Band gap of crystals that contain cadmium: selection of a candidate

This section searches 11 crystals that contain cadmium for a band gap of 0.4 eV, with a tolerance of 0.1 eV. The band gap of each candidate is computed in turn with SIESTA at the LDA level.

For all candidates the mean atomic mass is known in advance. The values are:

| candidate | mean atomic mass (u) |
|---|---|
| ZnCd3S4 (Cm) | 66 |
| CaMg2CdS4 (Cm) | 41 |
| Cd4TeS3 (Cm) | 84 |
| CdS (P3m1) | 72 |
| Al3InCd2O8 (R-3m) | 39 |
| ZnCd3Te4 (Cm) | 114 |
| MgIn4CdSe8 (F-43m) | 88 |
| CdSiSbAs (I2_12_12_1) | 84 |
| CdSiAs2 (I-42d) | 73 |
| ZnCd3Se4 (Cm) | 90 |
| CdPbTeSe (R3m) | 132 |

Earlier results for crystals that contain cadmium show that those with a higher mean atomic mass mostly have a smaller band gap. This was used to guide the choice.

The search begins with CdSiAs2, which gives 0.7 eV.

Because the result is too high, Cd4TeS3 is calculated next, as its mean atomic mass of 84 u is higher. It gives 0.4 eV.

The result matches the target of 0.4 eV, so this is the crystal sought. The search took two runs.